This search concerned the share of Sb replaced by As needed for AlSb (zinc blende) to reach a mean nearest-neighbour distance of 2.4998 Å, within 0.0100 Å. The mean nearest-neighbour distance was calculated with r2SCAN, using VASP 6.6.1. Runs could be performed only at 0, 25, 50, 75 and 100 %.

The first value obtained, at 25 %, was 2.5707 Å. The value was too high. Since one run alone did not show which way to go, a second run followed at 50 %, giving 2.5365 Å. A straight line through the last two runs reached the target at about 77 %. The nearest available setting was 75 %, which gave 2.4990 Å. The search was therefore finished, having reached 2.4998 Å within the tolerance.